### Surface energy across films with (010) faces that contain antimony: locating a wanted value

Which of 12 films with (010) faces that contain antimony has a surface energy of 0.50 J/m², within 0.02 J/m²? We answer this by calculating the surface energy with LDA in VASP, one candidate after the other.

Earlier calculations give the mean nearest-neighbour distance of each candidate, listed in the table below.

```
candidate	crystal structure	film	mean nearest-neighbour distance (Å)
Al3Sb2As(010)	Imm2	6.3 Å	2.531
IrSbS(010)	Pmn2_1	9.8 Å	2.389
Al3GaSbAs3(010)	Cm	6.1 Å	2.455
AlIn2SbAs2(010)	Imm2	6.4 Å	2.589
CdSb(010)	Pbca	4.1 Å	2.738
ZnCdSb3I(010)	Cc	15.0 Å	2.695
Sb4Te3Se3(010)	Cm	8.3 Å	2.679
AlIn2Sb2As(010)	Imm2	6.6 Å	2.643
BiSb3Te4S2(010)	Cm	8.3 Å	2.667
InSb(010)	Pmmn	14.6 Å	2.971
Ge2Sb2Se5(010)	Cm	8.4 Å	2.597
LiSbSe2(010)	Cm	11.2 Å	2.604
```

To choose the next candidate, the workflow relies on earlier results for films with (010) faces that contain antimony: in these, a larger mean nearest-neighbour distance mostly comes with a lower surface energy.

The search begins with IrSbS(010), whose surface energy is 2.06 J/m².

That is too high, so the next candidate has a larger mean nearest-neighbour distance: InSb(010), with 2.971 Å. It gives 0.49 J/m².

This is the crystal the search was looking for.